**Adjusting biaxial strain in the (001) plane to reach a specified density in Si2SnO6 (C2)**

Which biaxial strain in the (001) plane gives Si2SnO6 (C2) a density of 3.574 g/cm³, to within 0.009 g/cm³? This is determined by calculations with PET-OMAD-S in UPET 0.3.1. The available settings are -1.5, -0.75, 0, +0.75 and +1.5 %, and runs at any other setting are not possible.

At -1.5 %, the result is 3.616 g/cm³. Because stretching a crystal usually lowers its density, a value that is too high calls for a move toward -0.75 %. That run gives 3.572 g/cm³. This is within the tolerance, and the search ends after two runs.